## Search among crystals of space group I4/mmm for a target mean nearest-neighbour distance

The aim was to find which of 13 crystals of space group I4/mmm had a mean nearest-neighbour distance of 2.64 Å, within 0.04 Å. The mean nearest-neighbour distance was calculated for one candidate at a time with PBEsol in the unnamed plane-wave code. The candidates, with their mean atomic mass as already known:

| candidate | mean atomic mass (u) |
|---|---|
| YB2 | 36.8 |
| Ti3CN2 | 30.6 |
| Y2SeO2 | 57.8 |
| NbRu2 | 98.3 |
| HfH2 | 60.2 |
| LaO2 | 57.0 |
| Pt2Sn | 169.6 |
| Ag3Sn | 110.6 |
| CoNi8 | 58.7 |
| TaPt2 | 190.4 |
| Fe2Ni5Pd | 63.9 |
| CuPt2 | 151.2 |
| BaIn4 | 119.3 |

The choice was guided by earlier results for crystals of space group I4/mmm, in which a higher mean atomic mass mostly went with a larger mean nearest-neighbour distance.

BaIn4 came first and gave a mean nearest-neighbour distance of 3.05 Å. Too high, so the search moved to a lower mean atomic mass, choosing HfH2 at 60.2 u. It gave 2.03 Å. Drawing a straight line through the last two results gave a mean atomic mass of about 95.5 u. NbRu2, at 98.3 u, was closest among those left and gave 2.62 Å. Its result matched 2.64 Å within the tolerance, which made it the crystal looked for.